**Search among zinc vacancies for a chosen defect formation energy**

Among 12 zinc vacancies, which has a defect formation energy of 3.42 eV, within 0.20 eV? To find out, we calculated the defect formation energy of one candidate at a time with PBE in the unnamed code.

From earlier calculations, the outward shift of the neighbours of each candidate is known. We list these values here.

```
candidate   crystal structure                                      defect  mean outward shift of neighbours (Å)
ZnCd3O4                 P-43m                Zn vacancy, cell of 31 atoms                                 0.492
Zn5TeSe3S                Imm2  Zn vacancy (site 2 of 5), cell of 29 atoms                                −0.233
La2ZnNiSb4              P-4m2                Zn vacancy, cell of 31 atoms                                −0.237
Mg2ZnCdO4                  Cm                Zn vacancy, cell of 31 atoms                                 0.272
Zn3Ag3Ge2                Pmm2  Zn vacancy (site 2 of 2), cell of 31 atoms                                −0.057
V2ZnO6                     C2                Zn vacancy, cell of 35 atoms                                 0.123
ZnTe              zinc blende                Zn vacancy, cell of 31 atoms                                −0.153
ZnF2                 P4_2/mnm                Zn vacancy, cell of 23 atoms                                 0.182
MnZnS2                     Cm                Zn vacancy, cell of 31 atoms                                 0.036
Zn7HgSe2S6                 Cm  Zn vacancy (site 5 of 7), cell of 31 atoms                                −0.068
Mg4Zn3O7                 C2/m  Zn vacancy (site 2 of 2), cell of 55 atoms                                 0.141
ZnAl2Se4                  I-4                Zn vacancy, cell of 34 atoms                                −0.082
```

Among zinc vacancies, a larger outward shift of the neighbours mostly goes with a higher defect formation energy, according to earlier results. This guides which candidate to try next.

For the first candidate, the Zn vacancy in ZnCd3O4, the calculation yields a defect formation energy of 5.54 eV. The value lies above the target. A crystal with a smaller outward shift of the neighbours is therefore next: the Zn vacancy in Mg2ZnCdO4, whose outward shift of the neighbours is 0.272 Å. It gives 5.54 eV. This is too high, so the next candidate should have a smaller outward shift of the neighbours. We chose the Zn vacancy in V2ZnO6, with an outward shift of the neighbours of 0.123 Å, which gives 6.24 eV. With the Zn vacancy in V2ZnO6, the result went the wrong way, which means the outward shift of the neighbours is not all that counts. We nevertheless continue the search. Since the result is too high, we moved to a smaller outward shift of the neighbours and calculated the Zn vacancy in ZnTe (−0.153 Å), obtaining 2.34 eV. A linear estimate from the last two results places the target near an outward shift of the neighbours of −0.077 Å. The closest remaining candidate is the Zn vacancy in ZnAl2Se4, at −0.082 Å, which gives 3.29 eV. This crystal satisfies the target of 3.42 eV, which ends the search.